Let's find, for Ti4ZnSnN2 (P-6m2), the biaxial strain in the (0001) plane at which the in-plane stress is 2.7 GPa, allowing 0.3 GPa either way. The calculations are done with optB86b-vdW in VASP 6.6.1. The runs available to us cover -1, -0.5, +0.5 and +1 %, and nothing in between.

The first run, at +0.5 %, gives 1.3 GPa. So far the result is too low. We know that more stretching needs more tensile stress. That points us to +1 %, which comes out at 2.5 GPa. So we are within the tolerance of the target and can stop here.